A screen of crystals of space group C2/m by mean nearest-neighbour distance

Out of 15 crystals of space group C2/m, which one has a mean nearest-neighbour distance of 2.12 Å (within 0.05 Å)? To find out, we calculated the mean nearest-neighbour distance for the candidates one after the other, using PBE+D4 in CP2K 2026.2. To guide the search, the table shows the known mean atomic mass of each candidate.

```
candidate,mean atomic mass (u)
LiBiCl4,59.62
AuSe,137.97
BiSbTe2Se,132.98
Sb2S3,67.94
CuPH2O2,21.42
AgBiCl4,76.44
CuBiCl4,69.05
K4LiAlF8,24.45
GaBiO3,65.34
AuBiCl4,91.29
InCuTe2,108.39
Sb2Te3,125.26
Li2CO3,12.31
NaLiCO3,14.99
Sb2Se3,96.09
```

Previous results for crystals of space group C2/m suggest that the mean atomic mass and the mean nearest-neighbour distance tend to rise together: a higher mean atomic mass mostly means a larger mean nearest-neighbour distance. We let this guide our choice. We started with Sb2Se3, which gives 2.69 Å. The value is above the target, so we picked LiBiCl4, which has a lower mean atomic mass (59.62 u). Its result is 2.64 Å. Since this is too high, the next candidate should have a lower mean atomic mass. We chose NaLiCO3 (14.99 u) and got 1.59 Å. Drawing a straight line through the two latest results, we expect the target near a mean atomic mass of 37.52 u. The closest remaining candidate is K4LiAlF8 at 24.45 u, which gives 2.11 Å. This matches 2.12 Å within the tolerance, so the search is over.